This entry records a search among 8 crystals that contain mercury for one with a minimum direct gap of 1.36 eV, within 0.05 eV. Candidates are calculated one after another with r2SCAN+rVV10, using VASP. The geometries come from an earlier relaxation with PBE+D3(BJ). Known values of mean atomic mass for the candidates are as follows.

\begin{tabular}{lrr}
\hline
candidate & structure & mean atomic mass (u) \\
\hline
Hg3Bi2S2Cl8 & C2/m & 91.2 \\
CdHgI4 & P-4m2 & 136.8 \\
HgO & P3\_221 & 108.3 \\
HgIBr & P-4m2 & 135.8 \\
Hg2IO & C2/c & 136.0 \\
CdHgBr4 & C2/m & 105.4 \\
HgI2 & P4\_2/nmc & 151.5 \\
HgF2 & rutile & 79.5 \\
\hline
\end{tabular}

Among crystals that contain mercury, a higher mean atomic mass has mostly gone with a smaller minimum direct gap in earlier results. The search uses this to pick the next candidate.

CdHgBr4 is tried first and gives 2.43 eV. This is too high, so a crystal with a higher mean atomic mass is tried next: CdHgI4, whose mean atomic mass is 136.8 u. It gives 1.80 eV. The result exceeds the target, so a crystal with a higher mean atomic mass is needed. HgI2, with 151.5 u, gives 1.37 eV. This is the crystal being sought, so the search ends here.